The aim is the strain along [001] under uniaxial stress at which the volume per atom of Sr2NbAlO6 (P4/mmm) comes to 11.89 Å³, within 0.01 Å³. The runs use PBEsol in Quantum ESPRESSO. No setting other than -2, -1, 0, +1 and +2 % can be run.

At 0 %, the first run yields 11.95 Å³. The value so far is too high. Since stretching a crystal usually gives it more volume, the next run uses -2 %, which gives 11.82 Å³.

Drawing a straight line through the last two points puts the target near -0.9 %. At -1 %, the nearest available setting, the value is 11.89 Å³. This matches the target within the tolerance. The search ends here, after three runs.